Biaxial strain in the (001) plane as a handle on the mean nearest-neighbour distance of WMoO6 (Fm-3m)

For WMoO6 (Fm-3m), we want the biaxial strain in the (001) plane that gives a mean nearest-neighbour distance of 1.8615 Å within 0.0030 Å. Calculations with PET-OMAD-S in UPET settle this. Keep in mind that runs can be done only at -2.4, -1.2, 0, +1.2 and +2.4 %.

We start at 0 % and obtain 1.8977 Å. Because stretching a crystal usually moves its atoms apart, a value that is too high calls for −1.2 % next. This run gives 1.8809 Å. A linear estimate from the last two runs puts the target near −2.6 %. We run at −2.4 %, the closest setting available, and get 1.8632 Å. This is within the tolerance, so the search ends here.

For reference, here are all the runs in the order they were carried out.

```json
[
  {"strain (%)": 0, "mean nearest-neighbour distance (Å)": 1.8977},
  {"strain (%)": -1.2, "mean nearest-neighbour distance (Å)": 1.8809},
  {"strain (%)": -2.4, "mean nearest-neighbour distance (Å)": 1.8632}
]
```